Finding the pressure that gives Ti2TaAl6 (C222) the wanted mean nearest-neighbour distance

Here the target is a mean nearest-neighbour distance of 2.6507 Å for Ti2TaAl6 (C222), within 0.0050 Å, and the quantity we vary is the pressure. Calculations are done with r2SCAN in VASP 6.6.1. Keep in mind that calculations are available only at 0, 5, 10 and 20 GPa, so the answer has to be one of these settings.

A first run at 0 GPa gives 2.7073 Å. So far the result is too high. Recall that pressure usually brings the atoms closer together. Following that, we try 5 GPa next and obtain 2.6799 Å. Fitting a straight line to the last two results suggests 10.3 GPa. Rounding to the nearest available setting, we run 10 GPa and get 2.6542 Å. The result lies within the tolerance, and we are done.